For SiGe3Sn2 (P3m1) we are looking for the biaxial strain in the (0001) plane that gives a density of 4.980 g/cm³, with a tolerance of 0.010 g/cm³. The calculations use PBEsol in GPAW. Keep in mind that runs are possible only at -1, 0, +1 and +2 %, and at no other setting.

At 0 %, our first calculation comes out at 5.136 g/cm³.

Here the physics tells us where to go: stretching a crystal usually lowers its density. Our value is too high, so we step to +1 % and get 5.058 g/cm³.

From the last two runs, a linear estimate says about +2.0 %. We go to +2 %, as close as we can get, and the result is 4.982 g/cm³.

Close enough, so no further runs are needed.